We now ask at which strain along [001] under uniaxial stress the band gap of SrTiO3 (I4/mcm) reaches 1.91 eV, to within 0.01 eV, and we answer this with calculations using PBEsol in VASP. The only settings at which we can run the calculation are -1.5, 0, +1.5 and +3 %.

The search opens with a run at +3 %, which gives 1.96 eV. A value that is too high at an end of the range tells us which way to go, since settings exist on one side only. The next step is +1.5 %, and this run gives 1.95 eV. The direction was right and the step too short, so we continue to -1.5 % and find 1.87 eV. If we draw a straight line through the last two results, it meets the target at roughly 0.0 %. We therefore run at 0 %, the closest setting available, and obtain 1.92 eV. Since this is within the tolerance of the target, the search ends at this point.